### PtSi (Pnma): the strain along [100] under uniaxial stress required for a prescribed density

For PtSi (Pnma), we searched for the strain along [100] under uniaxial stress yielding a density of 11.96 g/cm³ within 0.01 g/cm³, with each run calculated at the PBE level in VASP. Runs can be carried out only at 0, +1, +2 and +3 %, with no intermediate settings.

The search starts at 0 % with a result of 12.05 g/cm³. It is known that stretching a crystal usually lowers its density. As the value reached so far is too high, the search moves to the side this points to, where +2 % gives 11.96 g/cm³. Since this is within the tolerance, the search is complete after two runs.